Tuning the Fermi velocity of Pd (fcc) through the pressure

The aim of this part of the work was to locate the pressure for which the Fermi velocity of Pd (fcc) equals 2.944 ×10⁵ m/s within a tolerance of 0.008 ×10⁵ m/s. The calculations were carried out with RPBE+SOC in GPAW 26.7.0. The crystal structures used in these calculations had been relaxed beforehand with PBEsol. Since runs are possible only at 0, 2.5, 5 and 7.5 GPa, the answer is restricted to these values.

An initial calculation at 7.5 GPa yields 3.009 ×10⁵ m/s. With the first run at the edge of the range giving too high a value, the search could continue in one direction only, and the run at 2.5 GPa then gave 2.929 ×10⁵ m/s. Because the values at 2.5 GPa and 7.5 GPa lie on either side of the target, the following run was placed at 5 GPa, in between, and gives 2.970 ×10⁵ m/s. The target of 2.944 ×10⁵ m/s falls between the results obtained at 2.5 GPa and 5 GPa, which are neighbours among the available settings. Neither result is within the tolerance, however, and the search therefore found no setting. The closest is 2.5 GPa, which gave 2.929 ×10⁵ m/s, while linear interpolation puts the crossing at about 3.4 GPa.